We next determine the strain along a shortest lattice vector under uniaxial stress that gives Pt3TeSe4S (single layer) a minimum direct gap of 1.20 eV, within 0.01 eV, through a series of PBE calculations in CP2K 2026.2. Runs are available at -0.8, 0, +0.8 and +1.6 % and at no other settings.

At 0 %, the starting point, the result is 1.14 eV. The result is below the target, but from one run the direction to take is unclear. A run at −0.8 % gives 1.07 eV. Following a straight line through the two most recent runs, we expect the target around +0.69 %. At +0.8 %, the nearest available setting, we obtain 1.19 eV. This is within the tolerance of the target value, so the search ends here after three runs.